We seek the biaxial strain in the (0001) plane at which In2SeS (R3m) has a minimum direct gap of 0.48 eV (tolerance 0.02 eV). The minimum direct gap is calculated with PBE+D3(BJ), using VASP. Calculations can only be run at the following settings: -0.75, 0, +0.75 and +1.5 %.

Starting at +1.5 %, the calculation gives 0.22 eV. Since the first run was already at an end of the range and came out too low, all remaining settings lie on one side. +0.75 % is next and gives 0.35 eV. A linear estimate from the last two runs puts the target near 0.00 %. We take the closest setting, 0 %, and obtain 0.48 eV. That lies within the tolerance, and the search is complete after three runs.